In this example, the share of P replaced by As is sought at which the lattice parameter b of Au4Pb2SbP3 (Cm) reaches 3.4658 Å, within 0.0100 Å. The question is answered by calculations with PBEsol in VASP 6.6.1. For this question, the settings at which runs can be carried out are 0, 33.3, 66.7 and 100 %, and no others.

A value of 3.5419 Å is found in the first run, which is made at 100 %. The search was started at an extreme setting, and the result came out too high. Only one direction is left open. With 33.3 %, the next run yields 3.4359 Å.

From the last two runs, a straight line gives about 52 % for the target. The closest available setting, 66.7 %, is chosen, and 3.4841 Å is found. No available setting gives a result within the tolerance. The target, 3.4658 Å, falls between the results of 33.3 % and 66.7 %, which are adjacent settings. Of these, 66.7 % comes closest, with 3.4841 Å. If a straight line is drawn between the two results, it meets the target at roughly 54 %.